Calculations with rev-vdW-DF2 in Quantum ESPRESSO 7.5 are used to find the biaxial strain in the (0001) plane at which BN (P6_3/mmc) has a density of 2.355 g/cm³, within 0.010 g/cm³. The set of permitted settings is limited to -2.4, -1.2, 0, +1.2 and +2.4 %.

The search starts at 0 %, where the result is 2.291 g/cm³.

The result is too low, and because stretching a crystal usually lowers its density, the search moves to -1.2 %. This run gives 2.351 g/cm³. The result matches the target 2.355 g/cm³ within the tolerance, so no further runs are needed.